**Finding the shear strain between [100] and [010] that gives Fe2Co2Ni3Pd (Pmm2) a target mean nearest-neighbour distance**

Which shear strain between [100] and [010] brings the mean nearest-neighbour distance of Fe2Co2Ni3Pd (Pmm2) to 2.4567 Å within 0.0007 Å? PBEsol runs in VASP decide it. Settings other than 0, +1.5, +3 and +4.5 % cannot be run.

Beginning at +1.5 %: 2.4613 Å.
Too high, and the direction is not yet known, so a second run at +4.5 %: 2.4518 Å.
A straight line through the last two runs reaches the target near +3.0 %. The nearest available setting is +3 %, which gives 2.4566 Å.
+3 % meets the target: 2.4566 Å, against 2.4567 Å, after three runs.